# Search over number of layers for a target minimum direct gap in MoTeSe (P-3m1)

The task for MoTeSe (P-3m1) is to find the number of layers that brings its minimum direct gap to 1.306 eV, within 0.003 eV, using PBE+D3(BJ) calculations in VASP 6.6.1. We can run at 1, 2, 3 and 5 layers, with nothing in between.

First run at 2 layers: 1.314 eV. That is too high, and one run does not show which way to move, so a second run goes at 1 layer. It gives 1.390 eV.

That step went the wrong way, so the next run is on the other side, at 3 layers. It gives 1.307 eV. Close enough to 1.306 eV. Done after three runs.

For reference, here are the runs above in the sequence they were carried out.

```
layers  minimum direct gap (eV)
2                         1.314
1                         1.390
3                         1.307
```